This entry finds the strain along [11-20] under uniaxial stress at which the band gap of Ga3AlN4 (P3m1) reaches 2.46 eV, within 0.01 eV. Calculations with PBE in GPAW 26.7.0 supply each value. The geometries rest on a prior relaxation with PBEsol, a different method from the one used for the values. Runs are possible at -2.25, -1.5, -0.75 and 0 % only.

Starting at -1.5 %, the calculation gives 2.41 eV. The result lies below the target. A second run at -2.25 % shows the direction and gives 2.38 eV. By a linear estimate from the last two runs, the target lies at about -0.25 %. At the nearest setting, 0 %, the result is 2.46 eV. This lies within the tolerance, so the search stops here.